Calculations with HSE03, run in the unnamed code, were used to find the thickness of a hydrogen-capped film with (111) faces that brings the minimum direct gap of C (diamond) to 3.34 eV, allowing a deviation of 0.02 eV. The crystal structures used here had been relaxed beforehand with PBEsol. Calculations for this entry are available only at 4.1, 6.2, 8.2 and 10.3 Å.

A first calculation at 8.2 Å returns 3.39 eV. The value is too high so far, and with a single data point the direction is not yet known. The second run, at 4.1 Å, comes out at 3.68 eV. Moving in that direction took the value further from the target, so the next run is made at 10.3 Å, in the opposite direction, and gives 3.33 eV. The result lies within the allowed deviation from the target, so the search ends after three runs.